At what biaxial strain in the (001) plane does the volume per atom of ZnGa2CdCu2S6 (P1) come to 20.787 Å³, within 0.070 Å³? Calculations with HSE06 in the unnamed code answer this. The available settings are limited to -2.4, -1.2, 0, +1.2 and +2.4 %.

At 0 %, the first calculation yields 20.142 Å³. Our current value is too low, and stretching a crystal usually gives it more volume. The search therefore moves to +1.2 %, which gives 20.474 Å³.

A linear estimate from the last two runs points to about +2.3 %. The nearest setting we can use is +2.4 %, and it gives 20.810 Å³. This is close enough to the target, and no further runs are needed.

To close this part, the table below shows each of the runs in turn, in the order they were made.

```
strain (%)  volume per atom (Å³)
0                         20.142
1.2                       20.474
2.4                       20.810
```